### Search for a target band gap among crystals that contain hafnium

For 15 crystals that contain hafnium, the question is which one reaches a band gap of 4.5 eV within 0.2 eV. One candidate after another is calculated with HSE06, using VASP 6.6.1. The crystal structures were relaxed beforehand with r2SCAN. The mean atomic mass is already known for every candidate and is listed below.

```
candidate   structure  mean atomic mass (u)
HfGeO4         I4_1/a                    53
Zr2HfSnO8        C222                    51
Hf3SnO8          Immm                    65
Hf2N2O           C2/c                    80
HfNiO3            R3c                    57
KHf2BiO6         Amm2                    70
Sr2HfPbO6        I4/m                    66
HfTiPb2O6      P4/mmm                    74
HfTiNbMoO8         P2                    45
Hf2GeN4         I-42d                    69
ZrHfTiGeO8       P222                    43
Hf2NbSiC4        P3m1                    66
HfTe2            Pa-3                   145
ZrHfSi2O8          Pm                    38
BaSrHfTiO6       Pmm2                    55
```

Among crystals that contain hafnium, a higher mean atomic mass has mostly gone with a smaller band gap in earlier results. The choice of candidate follows this.

The search starts with Sr2HfPbO6, whose band gap is found to be 3.9 eV. This is too low, so a crystal with a lower mean atomic mass comes next: HfNiO3, whose mean atomic mass is 57 u. It gives 5.2 eV. A linear estimate puts the target at a mean atomic mass of about 62 u. Of the remaining crystals, Hf3SnO8 is nearest, at 65 u, and it yields 4.4 eV. The result matches the target of 4.5 eV within the tolerance, so this is the crystal that was looked for.